I want to know at which share of Sn replaced by Ca the lattice parameter a of SnSe (rock salt) comes to 5.9404 Å, within 0.0040 Å. To find out, I run PBEsol calculations in VASP 6.6.1. The settings at which I am able to carry out runs are 0, 25, 50, 75 and 100 %.

I begin at 75 %, which gives 5.8991 Å.

That is too low, and a single run does not tell me which way to go, so I make a second run at 50 %. It gives 5.9218 Å.

Fitting a straight line through the two latest runs, I estimate 30 %. At 25 %, the closest setting available, the value is 5.9419 Å.

The result is close enough to the target, so I end the search after three runs.